## On the pressure required for a given density of PbSe (rock salt)

For PbSe (rock salt), the pressure is sought at which the density comes to 7.88 g/cm³, within 0.05 g/cm³. Each run is a calculation with r2SCAN in the unnamed code. The set of settings at which calculations were possible is limited to -2, -1, 0 and 4.5 GPa.

A first run is made at 0 GPa, giving 8.06 g/cm³. At this stage the result is too high. It is known that pressure raises the density, and the search therefore moves to -2 GPa. This setting gives 7.72 g/cm³. A linear estimate from the last two runs places the target near -1.1 GPa. The closest setting that can be used is -1 GPa, and there the value is 7.90 g/cm³. This value meets the target of 7.88 g/cm³ within the tolerance, so no further runs are required.